**The volume per atom of Sc3AlN4 (C2/m) as a function of share of Sc replaced by Ga**

We searched for the share of Sc replaced by Ga that brought the volume per atom of Sc3AlN4 (C2/m) to 10.4 Å³, to within 0.1 Å³, using PBE calculations in VASP. Only a fixed set of settings was available for the simulations: 0, 33.3, 66.7 and 100 %.

Starting at 100 %, the calculation returned 9.4 Å³. An extreme setting opened the search and produced a value below the target. The next step therefore went the only way left, to 33.3 %, where the result was 10.4 Å³. This result fell within the tolerance, so no further runs were needed. In all, the search took two runs.